The aim was to find the biaxial strain in the (111) plane at which the maximum zone-centre phonon frequency without LO shift of KF (rock salt) reached 167 cm⁻¹, within 1 cm⁻¹. Calculations with PBE in Quantum ESPRESSO were used to answer this. Only the settings 0, +1.2, +2.4 and +3.6 % were available for the runs.

At +3.6 %, the first run gave 152 cm⁻¹. A value that was too low came from the first run, which had used the setting at the end of the range. The search therefore continued with +2.4 % on the only side left, and this run gave 158 cm⁻¹. Since the last step had not gone far enough, the next run went on to +1.2 %. It gave 164 cm⁻¹. The previous step moved in the right direction without reaching the target, so the search continued at 0 %, which gave 169 cm⁻¹. The workflow stopped without success. Neither 0 % nor +1.2 %, adjacent among the available settings, gave a result within the tolerance, although the target of 167 cm⁻¹ lay between them. 0 % was the closer, giving 169 cm⁻¹. A linear estimate put the matching setting at about +0.5 %.